Strain along a shortest lattice vector under uniaxial stress as a control of the density of states near the Fermi level in NbW2S6 (single layer)

The aim is the strain along a shortest lattice vector under uniaxial stress that brings the density of states near the Fermi level of NbW2S6 (single layer) to 0.420 states/eV per atom within 0.005 states/eV per atom. The calculations use LDA in GPAW 26.7.0. Calculations are available only at -2.4, -1.2, 0, +1.2 and +2.4 %.

A first run at 0 % returns 0.351 states/eV per atom.

The result lies below the target. To establish the direction, a second run at −2.4 % is needed, and it gives 0.423 states/eV per atom. With this, the search for 0.420 states/eV per atom is complete after two runs.